Which biaxial strain in the (100) plane brings the maximum atomic spin moment of MnCo4Ni3 (P-4m2) to 2.81 μB, within 0.01 μB? Calculations with PBEsol, done in VASP 6.6.1, settle this. Runs are possible only at -1.6, -0.8, 0, +0.8 and +1.6 %.

The search starts at +1.6 %. The result is 2.84 μB. The first run used a setting at one end of the range. Its value was too high. Only settings on one side remain. The next run uses +0.8 %. It gives 2.81 μB. The target 2.81 μB is met within the tolerance. The search ends here.